At which pressure does the minimum direct gap of AlB2N3 (Fmm2) reach 2.258 eV, within 0.008 eV? rev-vdW-DF2 calculations in Quantum ESPRESSO answer this. Runs are possible at 0, 0.5, 1 and 1.5 GPa, and at no other setting.

The first run, at 0 GPa, gives 2.331 eV.
The run at the extreme setting returns a value above the target. This leaves settings on one side only, and the next candidate there is 0.5 GPa. It yields 2.283 eV.
We continue in the same direction to 1 GPa and get 2.242 eV.
No available setting meets the tolerance. The neighbours 0.5 GPa and 1 GPa bracket the target 2.258 eV, and 1 GPa comes closest with 2.242 eV. Linear interpolation between them puts the target at about 0.80 GPa.